Dependence of the minimum direct gap of W2Te3Se (P3m1) on biaxial strain in the (0001) plane

A target minimum direct gap of 1.45 eV, with a tolerance of 0.02 eV, is set for W2Te3Se (P3m1). The required biaxial strain in the (0001) plane is located by calculations with GLLB-SC in GPAW. All structures had previously been relaxed using rev-vdW-DF2. Only the settings -2.4, -1.6, -0.8 and 0 % are available for runs.

The first run, at 0 %, gives 1.13 eV. The first run was made at one end of the available settings, and its value was too low. Only settings on one side remain, so −1.6 % was run next. It gave 1.35 eV. By linear estimate, the target should be reached at about −2.33 %. The next run is therefore made at −2.4 %, which gives 1.45 eV. The result is close enough to 1.45 eV, so the search is ended. In total, three runs were made.

The runs described above are collected in the following table in chronological order.

```
strain (%)  minimum direct gap (eV)
0                              1.13
−1.6                           1.35
−2.4                           1.45
```